**Candidates among films that contain aluminium for a required ionisation energy**

An ionisation energy of 5.35 eV, to within 0.02 eV, is sought among 8 films that contain aluminium. One candidate at a time is calculated with PBE in VASP. The crystal structures were relaxed beforehand with r2SCAN.

Earlier calculations have given the band gap for every candidate. These values are collected below.

```
candidate        crystal structure    film  band gap (eV)
Li3Al2GaO6(010)               C2/m   4.3 Å          2.459
Al2PN(11-20)                  P3m1   5.2 Å          1.440
AlCuS2(110)                  I-42d   7.4 Å          1.845
AlGaAsP(010)                    Cm  17.7 Å          1.036
AlGa4As5(100)                 Imm2   8.1 Å          1.075
Sc4AlGaN6(010)                C2/m  13.8 Å          0.636
ScAlIn2N4(010)                  Cm   8.5 Å          1.155
AlGa3As2P2(010)                 Cm   9.8 Å          0.907
```

Earlier results for films that contain aluminium show that a larger band gap mostly goes with a higher ionisation energy. This is used to guide the choice of candidates.

For AlCuS2(110), the first candidate, an ionisation energy of 5.48 eV is calculated.

Too high a value calls for a smaller band gap, and Al2PN(11-20), with 1.440 eV, is calculated next, yielding 5.36 eV.

The crystal looked for is thus identified, its result matching the target of 5.35 eV.